### Determination of the strain along [010] under uniaxial stress at which In4As2PN (Pm) attains a specified mean nearest-neighbour distance

The mean nearest-neighbour distance of In4As2PN (Pm) is to be brought to 2.4205 Å, within 0.0005 Å, by adjusting the strain along [010] under uniaxial stress. Each run is a GFN1-xTB calculation in tblite 0.8.0. Results can be obtained at -2.4, -1.2, 0, +1.2 and +2.4 % and at no other setting.

The search begins at +2.4 %, which gives 2.4227 Å.

Given that stretching a crystal usually moves its atoms apart, a value that is too high points towards +1.2 %. The run at that setting gives 2.4205 Å.

This falls within the tolerance of the target, so the search ends.